The target is a mean nearest-neighbour distance of 2.39 Å for CuBiSeO (P4/nmm), within 0.01 Å, and the setting to find is the pressure. The runs used PET-OMat-S+D3(BJ) in UPET 0.3.1. Runs are possible only at 0, 4, 8 and 16 GPa.

The first run, at 0 GPa, gives 2.41 Å.

The value so far is too high. Since pressure usually brings the atoms closer together, the next run was 4 GPa, which gave 2.39 Å. The result is within the tolerance. The search is finished after two runs.